### Finding the pressure that gives ZnS (zinc blende) its target elastic constant C11

This memo tracks a search: for ZnS (zinc blende), what pressure brings the elastic constant C11 to 107.38 GPa within 2.00 GPa? Each run uses PBEsol in Quantum ESPRESSO 7.5. The choice is restricted to the settings we can actually run, which are 0, 2.5, 5, 7.5 and 10 GPa.

First up is 7.5 GPa, giving 136.72 GPa. Too high so far. One run is not enough to know which way to go, so a second one at 5 GPa follows, giving 127.47 GPa. A straight line through the last two runs reaches the target at about -0.4 GPa. The nearest available setting is 0 GPa, which gives 107.85 GPa. Close enough to the target of 107.38 GPa, so we are done after three runs.

To keep things easy to follow, all runs so far are collected below in the order they were done.

```
pressure (GPa)  C11 (GPa)
7.5                136.72
5                  127.47
0                  107.85
```